The aim of this part was to find the share of Ga replaced by Al at which the maximum zone-centre vibration frequency of Ga4GeSb2Te (I-42m) reached 356.21 cm⁻¹, within 0.60 cm⁻¹. To answer this, calculations were run with r2SCAN in the unnamed plane-wave code. The only settings at which runs could be carried out were 0, 25, 50, 75 and 100 %.

I started at 25 %, which gave 349.44 cm⁻¹. The value was below the target. Since one run could not show the direction, a second run was made at 0 %, which gave 271.16 cm⁻¹. Going the other way, the next run was made at 75 %. It gave 357.30 cm⁻¹. Because the target lay between the values at 25 % and 75 %, the next run was placed at 50 %, in between, and it gave 354.40 cm⁻¹. Although the target of 356.21 cm⁻¹ fell between the results of 50 % and 75 %, neither of these neighbouring settings came within the tolerance, so the search found no setting. The nearest result was 357.30 cm⁻¹, obtained with 75 %. Linear interpolation placed the target at roughly 66 %.

For reference, the runs from this section were collected in the following table in the order they were made.

```
share replaced (%)  max. vibration at Γ (cm⁻¹)
25                                      349.44
0                                       271.16
75                                      357.30
50                                      354.40
```